# Finding a crystal with a chosen band gap among crystals that contain cadmium

In this example we had 15 crystals that contain cadmium and wanted to find one with a band gap of 0.66 eV, within 0.07 eV. We calculated the band gap with HSE06 in the unnamed code, one candidate at a time. Before starting, we collected the known mean atomic mass of each candidate in a table.

```
candidate           mean atomic mass (u)
CdAg2SiS4 (I-42m)                  60.56
Cd2Ge2AsP3 (C2)                    67.24
Mg3CdTe4 (P-43m)                   86.97
AlCd2AuSe4 (I-42m)                 95.58
CdSe (R3m)                         95.69
Zn3Cd2SeS4 (I-4m2)                 62.82
MgCdSe2 (P-4m2)                    73.66
CdCuAgSiTe4 (I-4)                 102.79
CdCu2GeTe4 (I-42m)                102.82
CdWS4 (I4_1/a)                     70.75
Zn4CdTeSe4 (Imm2)                  81.74
GaCdBiTe (R3m)                    129.68
Mg2CdHg2Te5 (Imm2)                120.02
CdPbO3 (R-3)                       73.52
CdSnPb2Se4 (R3m)                  120.18
```

We used a trend seen in earlier results for crystals that contain cadmium: those with a higher mean atomic mass mostly had a smaller band gap. This guided which candidate we picked. As the first candidate we took CdPbO3. The result was 1.26 eV. The last value was too high, so we looked for a higher mean atomic mass. With 95.58 u, AlCd2AuSe4 fit, and it gave 1.20 eV. We were above the target. Following the rule of thumb, we tried Mg2CdHg2Te5, whose mean atomic mass of 120.02 u is higher. The result was 1.36 eV. Here the rule of thumb failed: the result for Mg2CdHg2Te5 was further from the target than before. Other things besides the mean atomic mass played a part, so we went on. Since the value was too high, the next candidate needed a higher mean atomic mass. We took GaCdBiTe (129.68 u), which gave 0.00 eV. A straight line through the last two results put the target at a mean atomic mass of about 124.99 u. Of the candidates left, CdSnPb2Se4 came nearest (120.18 u), and it gave 0.66 eV. This crystal met the target of 0.66 eV within the tolerance, so we stopped.